## Tuning the in-plane stress of NiPtRu2 (P4mm) by biaxial strain in the (001) plane

Target: in-plane stress of NiPtRu2 (P4mm) equal to 5.2 GPa ± 1.0 GPa, varying the biaxial strain in the (001) plane. Method: PBEsol, run in SIESTA 5.4.2. The set of permitted settings is restricted to -2.4, -1.2, +1.2 and +2.4 %.

At -1.2 % the calculation yields -6.2 GPa. It is known that more stretching needs more tensile stress. With the present value too low, the next run uses +2.4 % and gives 8.8 GPa.

A straight line through the last two runs reaches the target at about +1.5 %. The nearest available setting is +1.2 %, which gives 4.9 GPa. The tolerance is met, and no further runs are needed. The search took three runs.

A complete record of the runs, in the order carried out, is given below.

| strain (%) | in-plane stress (GPa) |
|---|---|
| -1.2 | -6.2 |
| 2.4 | 8.8 |
| 1.2 | 4.9 |